## Picking one of the crystals that contain tin by its mean nearest-neighbour distance

We have 13 crystals that contain tin. We want one with a mean nearest-neighbour distance of 2.6571 Å, give or take 0.0300 Å. Each candidate is calculated separately with PBEsol in VASP 6.6.1. Each candidate has a known mean atomic mass. The following table lists them.

| candidate | structure | mean atomic mass (u) |
|---|---|---|
| Sr2MnSnO6 | P4/mmm | 44.5 |
| NiCu2Sn | F-43m | 76.1 |
| Si4GeSn3 | Pm | 67.6 |
| GeSn4Te2S3 | Cm | 89.9 |
| Au2PdSn | P-6m2 | 154.8 |
| CaSn2PbO6 | Fm-3m | 58.1 |
| SnSb3 | R-3m | 121.0 |
| Ca6SiSnO2 | Fm-3m | 41.9 |
| SiGeSn6 | P-4m2 | 101.6 |
| Sn4Te2SeS5 | Cm | 80.8 |
| SrSn2 | P6/mmm | 108.3 |
| Zn3Sn2Te4Se | Cm | 102.3 |
| InAuSn | Amm2 | 143.5 |

For crystals that contain tin, a higher mean atomic mass mostly goes with a larger mean nearest-neighbour distance. Earlier results show this. It helps us pick the next candidate. The first candidate is SiGeSn6. Its mean nearest-neighbour distance comes out as 2.6935 Å. The result is above what we want. We turn to GeSn4Te2S3, which has a lower mean atomic mass of 89.9 u. Its calculation gives 2.8558 Å. Here the rule of thumb fails. GeSn4Te2S3 moved us away from the target. The mean atomic mass does not explain everything. We continue. With the result too high, the search moved to a lower mean atomic mass: Si4GeSn3 (67.6 u), which gave 2.4703 Å. A straight line through the last two results puts the target at a mean atomic mass of about 78.4 u. Of the remaining candidates, NiCu2Sn comes nearest (76.1 u), and it gives 2.5848 Å. A linear estimate from the last two results places the target near a mean atomic mass of 81.5 u. The closest remaining candidate is Sn4Te2SeS5, at 80.8 u, giving 2.6501 Å. This crystal is the one we wanted. The search ends after five runs.